### Adjusting biaxial strain in the (001) plane to set the density of ZnCdFeNi (Pmm2)

For ZnCdFeNi (Pmm2), the biaxial strain in the (001) plane giving a density of 8.259 g/cm³, within 0.020 g/cm³, was sought. The runs used PBE in VASP. Runs were available for -2.4, -1.2, 0, +1.2 and +2.4 %, and only for these.

The search began at 0 %, which gave 8.434 g/cm³. +1.2 % was run next and gave 8.345 g/cm³. It lay on the side indicated by physics, since stretching a crystal usually lowers its density and the value so far had been too high. From the last two runs, a linear estimate placed the target near +2.4 %. Since +2.4 % was the closest available setting, it was used, giving 8.258 g/cm³. The search ended here, since the result was within the tolerance.